One at a time, 14 films that contain bismuth are examined with PBE in Quantum ESPRESSO to find a crystal whose ionisation energy comes to 4.82 eV, within 0.10 eV. Each candidate's mean nearest-neighbour distance is known from earlier work of this kind and is shown in the following table.

```
candidate,crystal structure,film,mean nearest-neighbour distance (Å)
KBiO3(11-20),R-3c,6.0 Å,2.1949
Ga2BiSb(11-20),R3m,8.9 Å,2.7097
Ga2InBi3(100),I-4m2,4.6 Å,2.7904
GaInBi2(11-20),P3m1,9.4 Å,2.8173
In6BiSb3As2(11-20),–,"7 Å, As at the surface",2.8030
Ga2BiP(11-20),R3m,8.4 Å,2.4829
AgBiS(010),Pnma,6.6 Å,2.4768
CaMg2Bi2(11-20),–,"10 Å, Bi at the surface",2.9819
TaSi2BiO8(100),I-4m2,3.4 Å,1.7217
K5Ca2Bi3(100),I4/mmm,11.3 Å,3.4345
ZnHgBiBr(11-20),P3m1,9.4 Å,2.6930
BiAsO4(001),I4_1/a,8.9 Å,1.8531
In6BiSb3P2(11-20),–,"7 Å, P at the surface",2.7477
NbSi2BiO8(100),I-4m2,3.4 Å,1.7194
```

The choice of candidates is guided by a trend seen in earlier results for films that contain bismuth, in which a larger mean nearest-neighbour distance is mostly accompanied by a lower ionisation energy.

The first candidate is K5Ca2Bi3(100), whose ionisation energy comes out as 2.61 eV.

With the value below the target, Ga2BiP(11-20) is chosen for its smaller mean nearest-neighbour distance of 2.4829 Å. Its result is 4.47 eV.

Linear estimation gives a mean nearest-neighbour distance of about 2.3038 Å for the target. Among the candidates left, KBiO3(11-20) lies nearest at 2.1949 Å, and its result is 5.68 eV.

A linear estimate from the last two results gives a mean nearest-neighbour distance of about 2.3996 Å. AgBiS(010) is nearest among those left. Its mean nearest-neighbour distance is 2.4768 Å, and it gives 4.82 eV.

With this value close to 4.82 eV, the search has found its crystal after four runs.